# Finding a chosen longitudinal speed of sound among crystals that contain fluorine

Among 14 crystals that contain fluorine, one is wanted with a longitudinal speed of sound of 6.56 km/s, give or take 0.10 km/s. The longitudinal speed of sound comes from PBEsol calculations in GPAW, run for one candidate at a time. Below is the mean atomic mass of each candidate, known beforehand.

| candidate | structure | mean atomic mass (u) |
|---|---|---|
| K2PdF6 | Fm-3m | 33.2 |
| Rb2KAsF6 | Fm-3m | 39.9 |
| CdF2 | fluorite | 50.1 |
| MnF2 | P4_2/mnm | 31.0 |
| KCoF3 | cubic perovskite | 31.0 |
| KFeF3 | cubic perovskite | 30.4 |
| CaClF | P4/nmm | 31.5 |
| MgNiF4 | Cmmm | 26.5 |
| KF | rock salt | 29.0 |
| Cs2CuSbF6 | P4/mmm | 56.5 |
| K2NaRhF6 | Fm-3m | 31.8 |
| CsRbNiF6 | F-43m | 43.5 |
| LaAgF4 | R-3m | 53.8 |
| PbClF | P4/nmm | 87.2 |

As a guide, earlier results show that crystals that contain fluorine with a higher mean atomic mass mostly have a lower longitudinal speed of sound.

The search starts with Cs2CuSbF6, which gives 3.08 km/s. That is too low, so the next candidate has a lower mean atomic mass: MgNiF4, with 26.5 u. It gives 6.54 km/s. So this is the crystal in question, and the search stops after two runs.